The target for C (diamond) is a mean nearest-neighbour distance of 1.5347 Å, within 0.0005 Å. The setting to find is the strain along [001] under uniaxial stress, and non-SCC DFTB calculations in DFTB+ are used for it. Calculations can be done at -3, -2, -1 and 0 % and at no other setting.

The search begins at -2 %, with a result of 1.5381 Å.

So far the result is too high. We know that stretching a crystal usually moves its atoms apart. That points to -3 %, which gives 1.5348 Å. That is within the tolerance, so the search stops here.